# Maximum atomic spin moment across crystals with the half-Heusler structure and the search for a target value

The task is to pick out, from 12 crystals with the half-Heusler structure, a crystal whose maximum atomic spin moment is 5.714 μB within 0.200 μB. Each candidate is calculated in turn with PBEsol, using VASP 6.6.1.

Here is the volume per atom of each candidate, as known from earlier calculations:

```
candidate  volume per atom (Å³)
MnInCo                   17.388
MnGaPt                   17.093
MnCoTe                   16.002
MnCoSe                   14.090
ErCuSn                   21.800
AlCoRu                   15.046
HoAuSn                   24.721
LiTbSi                   19.317
VNiAs                    14.178
LiTbBi                   24.246
HoNiSb                   20.541
MnCoS                    12.746
```

The choice was guided by earlier results for crystals with the half-Heusler structure, where those with a larger volume per atom mostly had a larger maximum atomic spin moment.

The first candidate was MnInCo, with a maximum atomic spin moment of 3.426 μB. That is too low, so the next candidate has a larger volume per atom: LiTbBi, with 24.246 Å³. It gave 5.549 μB. That matches the target of 5.714 μB within the tolerance, so this is the crystal I was looking for. It took two runs to find it.